# Screening crystals that contain aluminium for a target effective electron mass

To find an effective electron mass of 0.337 mₑ within 0.030 mₑ among 11 crystals that contain aluminium, we calculated the candidates one at a time with PBE in VASP 6.6.1.

Earlier calculations give the band gap of each candidate, listed below.

| candidate | structure | band gap (eV) |
|---|---|---|
| Al6Sb5P | Cm | 0.972 |
| Al2B3P5 | C2 | 1.031 |
| Al2In5N7 | R-3m | 0.526 |
| Al3Ga3Sb2As4 | Cm | 0.448 |
| Zn3AlGaO6 | R3m | 1.198 |
| YScAl2O6 | I-42m | 3.008 |
| Al3Ga4InO12 | R3 | 2.967 |
| YAlGaN3 | P2_1 | 2.488 |
| Al2GaSbAs2 | I-4m2 | 0.741 |
| AlGa3H12 | R-3m | 0.742 |
| YAlN2 | P-6m2 | 0.318 |

Among crystals that contain aluminium, a larger band gap has mostly gone with a larger effective electron mass in earlier results, and the search uses that as a guide. We start with YScAl2O6, which gives 1.108 mₑ. Since that is too high, we pick Al2In5N7, whose band gap is smaller at 0.526 eV. Its result is 0.105 mₑ. A linear estimate from the last two results points to a band gap of about 1.100 eV. The closest remaining candidate is Al2B3P5, at 1.031 eV, and it gives 0.354 mₑ. This is the crystal the search was after, found after three runs.